The task is to find the biaxial strain in its plane at which CdMoSeO6 (single layer) has a film height of 7.962 Å, to within 0.020 Å. I use r2SCAN in VASP 6.6.1 for the runs. Calculations can be run at -3, -1.5, 0, +1.5 and +3 %, but not at values in between or beyond these.

Starting at 0 %, I get 7.848 Å. The value is below the target. With a single run I cannot tell which direction raises it, so I try −3 % next and get 8.069 Å. A linear estimate from the last two runs puts the target near −1.5 %, so I run at −1.5 %, the closest setting available. It gives 7.954 Å. With that, the target is met and no further runs are needed.